Searching crystals of four elements for a target band gap

We search 12 crystals of four elements for a band gap of 2.555 eV, within 0.100 eV, calculating one candidate at a time with PBE in FLEUR. A relaxation with PBEsol preceded these calculations and fixed the structures. The candidates and their known mean atomic masses are as follows.

| candidate | structure | mean atomic mass (u) |
|---|---|---|
| TiTa2VC4 | P2/m | 64 |
| MgCdAgSn | F-43m | 91 |
| CaZn2SeS2 | P3m1 | 52 |
| Na2Li2TeO | R3m | 34 |
| AlSb2AsP2 | I-4m2 | 68 |
| K2NaAlF6 | Fm-3m | 24 |
| SrZrAl2O6 | P4/mmm | 33 |
| Cs2CuBiCl6 | Fm-3m | 75 |
| KLiTa2O6 | R32 | 50 |
| YScGa2O6 | R3 | 37 |
| LuYSc2O6 | P4/mmm | 45 |
| NbRuCN | P-6m2 | 55 |

Among crystals of four elements, a higher mean atomic mass has mostly gone with a smaller band gap in earlier results, and the search uses this.

The calculation for YScGa2O6, the first candidate, gives 3.614 eV. The result is above the target. We turn to LuYSc2O6, whose mean atomic mass is higher at 45 u, and obtain 2.512 eV. Its value matches the target of 2.555 eV within the tolerance, so this is the crystal the search looked for.